### Searching among crystals of space group Pmma for a prescribed maximum zone-centre phonon frequency without LO shift

This section follows a search among 10 crystals of space group Pmma for a maximum zone-centre phonon frequency without LO shift of 254.23 cm⁻¹, within 20.00 cm⁻¹, in which the candidates are calculated one at a time with PBE in the unnamed plane-wave code.

Previous calculations have already established the volume per atom of the candidates, and these values are listed here.

<table>
<tr><th>candidate</th><th>volume per atom (Å³)</th></tr>
<tr><td>Pt2SiGe</td><td>15.6</td></tr>
<tr><td>ZnCdSnO4</td><td>13.3</td></tr>
<tr><td>ZnCdGeO4</td><td>12.2</td></tr>
<tr><td>ZnIn</td><td>21.8</td></tr>
<tr><td>ZnCdPbO4</td><td>14.1</td></tr>
<tr><td>InAg3O2</td><td>20.0</td></tr>
<tr><td>ZnCdSiO4</td><td>11.4</td></tr>
<tr><td>InAu3O2</td><td>20.1</td></tr>
<tr><td>GeSn</td><td>30.1</td></tr>
<tr><td>SiSn</td><td>27.7</td></tr>
</table>

Earlier results for crystals of space group Pmma show that those with a larger volume per atom mostly have a lower maximum zone-centre phonon frequency without LO shift. This guides the choice among the candidates.

We begin with InAg3O2, for which the calculation gives 506.89 cm⁻¹. The value is above the target, and the next candidate is therefore SiSn, whose volume per atom of 27.7 Å³ is larger. Its result is 385.34 cm⁻¹. To bring the result down, a crystal with a larger volume per atom is chosen, namely GeSn at 30.1 Å³, and it yields 219.36 cm⁻¹. The search ends after three runs without a crystal that meets the requirement. Both the values obtained and the guiding rule indicate that a volume per atom between 27.7 Å³ and 30.1 Å³ would be needed, yet no untried candidate has a volume per atom in that range. Of the crystals examined, GeSn came nearest, with 219.36 cm⁻¹.